Screening of crystals of space group Cm for a target longitudinal speed of sound

This record covers a search among 13 crystals of space group Cm for a longitudinal speed of sound of 5.105 km/s within 0.200 km/s. The longitudinal speed of sound of each candidate was calculated individually, using PBEsol in VASP.

Earlier calculations had given the following values of volume per atom for the candidates.

| candidate | volume per atom (Å³) |
|---|---|
| CsRbTeSe4 | 32.939 |
| NaLi2TaSe3S | 33.437 |
| GaAlN2 | 10.912 |
| Ba2Mg4BiAs3 | 28.079 |
| Tl2Bi2Te3Se | 32.435 |
| MgGeO3 | 10.820 |
| AlIn3N4 | 14.120 |
| Zn3CdS4 | 20.590 |
| TaNbP4 | 15.589 |
| CuAg2Se2C3SN3 | 21.468 |
| Mg2TiSiO6 | 10.820 |
| Cs3RbPd2C4 | 27.763 |
| AlGa2P2N | 16.741 |

Among crystals of space group Cm, earlier data showed volume per atom and longitudinal speed of sound mostly moving in opposite directions: a larger volume per atom usually meant a lower longitudinal speed of sound. Candidates were picked accordingly. Run one was done for CsRbTeSe4 and gave 2.451 km/s. To bring the value up, a smaller volume per atom was needed. CuAg2Se2C3SN3, at 21.468 Å³, was calculated and returned 3.683 km/s. Since the value fell short of the target, TaNbP4 was chosen for its smaller volume per atom of 15.589 Å³. The result was 6.781 km/s. By linear estimate, the target corresponded to a volume per atom of about 18.770 Å³. Zn3CdS4 was the closest remaining match at 20.590 Å³ and gave 4.994 km/s. The result met the target of 5.105 km/s within the tolerance, so this was the crystal being sought.